**The band gap of crystals that contain cadmium: selection of a crystal with the wanted value**

Among 12 crystals that contain cadmium, one with a band gap of 0.609 eV within 0.050 eV is searched for. Each candidate is calculated in turn with PBE+D3 using Quantum ESPRESSO. All structures had been relaxed with PBEsol before the values were calculated. The candidates are listed with their known mean atomic mass.

```
candidate       structure  mean atomic mass (u)
CdHgTeSe              R3m                   130
CdAs2              I4_122                    87
Cd2TeSe            Pmc2_1                   108
Cd2Hg3Te2Se3          R3m                   132
Cd2TeSe              P3m1                   108
Cd6TeSe3S2           P31m                    92
ZnCd2SeS2            Imm2                    72
SrCd2As2            P-3m1                    92
CdHgTeSe             Amm2                   130
MgCdNF               P3m1                    42
CdS           zinc blende                    72
Sr5CdO6              Pmmm                    54
```

In choosing among the candidates, use is made of the observation that, for crystals that contain cadmium, a higher mean atomic mass mostly goes with a smaller band gap. The first candidate is CdHgTeSe (R3m), with a band gap of 0.000 eV. The result is too low. Cd2TeSe (Pmc2_1), whose mean atomic mass is lower at 108 u, follows and gives 0.597 eV. The target of 0.609 eV is met by Cd2TeSe (Pmc2_1) at 0.597 eV after two runs.